This section looks for one among 11 crystals that contain titanium with a basal-plane phonon-limited resistivity at 300 K of 42.52 μΩ cm, within 0.60 μΩ cm. Candidates are calculated one at a time with PBEsol in the unnamed code. For each candidate, the Drude plasma energy is already known from earlier calculations. The following table gives these values.

\begin{tabular}{lrr}
\hline
candidate & structure & Drude plasma energy (eV) \\
\hline
TiTaMo2 & P4mm & 6.59 \\
Ti2CO & R-3m & 5.91 \\
TiAl2Rh & P4/mmm & 4.80 \\
Ti3Rh2Mo & P4/mmm & 3.75 \\
TiNbN & P3m1 & 2.39 \\
TiTaN2 & P-3m1 & 4.98 \\
Ti2AlN & R3m & 3.71 \\
Hf2TiC3 & P-3m1 & 3.58 \\
TiTa2Mo3 & P4/mmm & 7.56 \\
TiAl2Ni & P4/mmm & 4.31 \\
Ti2RuMo & P4/mmm & 6.75 \\
\hline
\end{tabular}

For crystals that contain titanium, a higher Drude plasma energy mostly goes with a lower basal-plane phonon-limited resistivity at 300 K. The search uses this as a guide.

Ti2RuMo is the first candidate. Its basal-plane phonon-limited resistivity at 300 K is 9.24 μΩ cm. This falls short of the target. The next crystal, TiNbN, has a lower Drude plasma energy of 2.39 eV. Its result is 42.51 μΩ cm. This crystal fits. Two runs were made in all.